## Finding the pressure that gives Zr2Pb2N3F3 (Pmmm) a chosen lattice parameter b

For Zr2Pb2N3F3 (Pmmm), we look for the pressure that gives a lattice parameter b of 4.1828 Å, to within 0.0060 Å. Each run is an r2SCAN+rVV10 calculation in the unnamed code. The choice is restricted to 0, 5, 10 and 15 GPa, since these are the only settings at which a run can be made.

The first run, at 0 GPa, gives 4.2258 Å.
So far the value is too high. Physics gives a clear hint here: pressure usually shortens the lattice parameters. Following that hint, we move to 10 GPa and obtain 4.1467 Å.
Drawing a straight line through the last two results, we expect the target at roughly 5.4 GPa. We run at 5 GPa, the closest available setting, and obtain 4.1841 Å.
The search is finished, since this value is close enough to 4.1828 Å. It took three runs.